Question: which of 10 crystals that contain gallium has a minimum direct gap of 1.71 eV, within 0.05 eV? The minimum direct gap is calculated with PBE+D3(BJ) in SIESTA, one candidate at a time.

Table: mean nearest-neighbour distance for each candidate, from earlier calculations.

| candidate | mean nearest-neighbour distance (Å) |
|---|---|
| Ga2CS (P3m1) | 2.0810 |
| AlGa3In2N6 (P3m1) | 1.9740 |
| GaAlP2 (P3m1) | 2.3682 |
| GaAlN2 (P3m1) | 1.9139 |
| GaAlAs2 (P3m1) | 2.4661 |
| AlGa3In2P6 (P3m1) | 2.4016 |
| Ga5InAs5P (Cm) | 2.4578 |
| GaAlSb2 (P3m1) | 2.6662 |
| AlGa4As5 (R3m) | 2.4761 |
| GaInAsP (Pmm2) | 2.4695 |

Earlier results for crystals that contain gallium show that those with a larger mean nearest-neighbour distance mostly have a smaller minimum direct gap. This guides the choice.

GaAlSb2 is calculated first and gives 0.27 eV. The value falls short of the target, so the choice moves to a smaller mean nearest-neighbour distance. GaAlP2 (2.3682 Å) gives 1.68 eV. With this result the target 1.71 eV is met, and this crystal is the answer.